The aim is to identify, among 13 point defects in crystals that contain molybdenum, one with a change in volume per atom of -0.902 % (within 0.200 %), calculating candidates one after another with r2SCAN+D3(BJ) in GPAW.

Each candidate's distance to the site's neighbours has been obtained in earlier calculations. The values are summarised in the following table.

```
candidate,crystal structure,defect,mean distance to neighbours (Å)
Mo4SeS7,P3m1,14.3% As,2.618
NbMoTeSe3,P3m1,"As-doped, cell of 24 atoms",2.540
MoTeS,Cm,25% Bi,2.958
NbMoSe4,P-6m2,25% Bi,2.968
MoSeS,P-3m1,"Te-doped, cell of 36 atoms",2.681
NbMoS4,P-3m1,12.5% As,2.792
TaMo3S8,P-6m2,"Br-doped, cell of 36 atoms",2.624
WMoTeSe3,P-3m1,25% In,2.861
TaMoSe2S2,P-6m2,"P-doped, cell of 24 atoms",2.447
W3MoSeS7,P3m1,14.3% Sb,2.874
Mo2TeSe3,P3m1,12.5% Ta,2.565
MoTe2,P2_1/m,12.5% Bi,2.834
MoTeSe,Pmn2_1,25% As,2.523
```

Among point defects in crystals that contain molybdenum, a larger distance to the site's neighbours has mostly gone with a larger change in volume per atom in earlier results, and the choice of candidates follows this trend.

The first candidate is Mo4SeS7 with 14.3% As, with a calculated change in volume per atom of 0.748 %. As the value is above the target, MoTeSe with 25% As is chosen next for its smaller distance to the site's neighbours of 2.523 Å, and it gives -5.143 %. Joining the last two results by a straight line gives an estimated distance to the site's neighbours of about 2.591 Å, and Mo2TeSe3 with 12.5% Ta, with 2.565 Å, is the closest candidate left. Its result is 0.431 %. The linear estimate based on the last two results is a distance to the site's neighbours of about 2.555 Å. Of the candidates not yet calculated, As-doped NbMoTeSe3 (2.540 Å) lies nearest and yields -0.792 %. Hence this crystal is the one being looked for, and no further candidates need to be examined.